**Finding a target density among crystals of space group Pm that contain arsenic**

Goal: pick, from 9 crystals of space group Pm that contain arsenic, a crystal with a density of 5.37 g/cm³ within 0.04 g/cm³. The density comes from PBEsol runs in GPAW, one candidate at a time.

Below, the table shows the mean atomic mass already available for all candidates.

| candidate | mean atomic mass (u) |
|---|---|
| Al4AsP3 | 34.47 |
| BaSrAl2As2 | 71.46 |
| Al3Ga5Sb6As2 | 81.87 |
| BaSrIn2As2 | 100.74 |
| Al5Ga2InSb2As6 | 67.64 |
| AlGaInAs3 | 72.72 |
| AlGa2As3 | 65.20 |
| AlInSbAs | 84.62 |
| AlIn2As3 | 80.23 |

Within crystals of space group Pm that contain arsenic, a higher mean atomic mass mostly means a higher density, as earlier results show. This trend steers the selection.

Starting with BaSrAl2As2, we obtain 4.39 g/cm³.

To raise the value, we pick a crystal with a higher mean atomic mass, BaSrIn2As2 at 100.74 u. It gives 5.52 g/cm³.

The result exceeds the target. We move to a lower mean atomic mass and take AlInSbAs (84.62 u), which yields 4.95 g/cm³.

After three runs, the search stops with no hit. The rule that guides it points to a mean atomic mass from 84.62 u to 100.74 u, and the remaining candidates all lie outside that window. BaSrIn2As2 comes closest, with 5.52 g/cm³.